Finding the pressure that gives BaSrZr2O6 (P4/mmm) a chosen density

Using rSCAN in VASP, we vary the pressure for BaSrZr2O6 (P4/mmm) until its density comes to 5.778 g/cm³, within 0.010 g/cm³. Only the settings 0, 1.5, 3, 4.5 and 6 GPa are available for runs.

The search begins with a run at 0 GPa, which gives 5.754 g/cm³. Because pressure raises the density, a value that is too low calls for 3 GPa next. This run gives 5.855 g/cm³. The target lies between the results at 0 GPa and 3 GPa, so we try 1.5 GPa, which lies between them. It gives 5.805 g/cm³. No setting meets the target of 5.778 g/cm³. The neighbouring settings 0 GPa and 1.5 GPa give results on either side of it, but neither falls within the tolerance. The closer one is 0 GPa, with 5.754 g/cm³. A straight line between the two results reaches the target at about 0.7 GPa.

For reference, here are all the runs in the order they were carried out.

| pressure (GPa) | density (g/cm³) |
|---|---|
| 0 | 5.754 |
| 3 | 5.855 |
| 1.5 | 5.805 |